This section determines the strain along [110] under uniaxial stress for which the band gap of TiO2 (I4_1/amd) is 2.13 eV within 0.01 eV. All runs use PBEsol in VASP. Runs are available at -2, -1, 0, +1 and +2 % and at no intermediate or further settings.

The first calculation is done at 0 % and gives 2.08 eV. The first value is under the target. To find which way to go, −1 % is tried next, which gives 2.10 eV. A linear estimate from the last two results gives about −2.5 %. The closest setting that can be used is −2 %, and it gives 2.13 eV. Since this is close enough to 2.13 eV, the search is complete.